The question here is which of 12 crystals of space group R3m has a maximum zone-centre phonon frequency without LO shift of 336 cm⁻¹, within 40 cm⁻¹. The maximum zone-centre phonon frequency without LO shift is calculated with PBE in VASP, one candidate at a time.

We already know the mean atomic mass of all the candidates. They are listed here:

| candidate | mean atomic mass (u) |
|---|---|
| YSc2GaN4 | 38 |
| ZrAlAg2BO6 | 40 |
| KScTeS | 61 |
| BiSb | 165 |
| Cu3Ag2BrCl4 | 63 |
| Mg2AsI | 63 |
| MgHg4S5 | 99 |
| TaMoN | 97 |
| CrAgTe2 | 104 |
| Sb7As | 116 |
| EuCO3 | 42 |
| CdHgS2 | 94 |

In earlier results for crystals of space group R3m, the ones with a higher mean atomic mass were mostly the ones whose maximum zone-centre phonon frequency without LO shift was lower, and that guided the order of the search. The first calculation, for YSc2GaN4, gave 615 cm⁻¹. Since the result is above the target, I moved to a higher mean atomic mass and took Mg2AsI (63 u), which gave 338 cm⁻¹. That matches the target of 336 cm⁻¹ within the tolerance, so this is the crystal I was looking for. It took two runs to find it.